**Setting the density of Ta2O5 (C2/m) through the strain along [010] under uniaxial stress**

At which strain along [010] under uniaxial stress does the density of Ta2O5 (C2/m) reach 5.952 g/cm³, within 0.010 g/cm³? We answer this with PBEsol calculations in VASP 6.6.1. Runs are possible only at -1.6, -0.8, 0, +0.8 and +1.6 %.

First run: 0 %, giving 5.847 g/cm³.

This lies below the target. A second setting, +0.8 %, is tried to find the direction. The result is 5.901 g/cm³.

A linear estimate from the last two runs puts the target near +1.56 %. We run at +1.6 %, the closest setting, and get 5.957 g/cm³.

That is close enough to 5.952 g/cm³. No further runs are needed.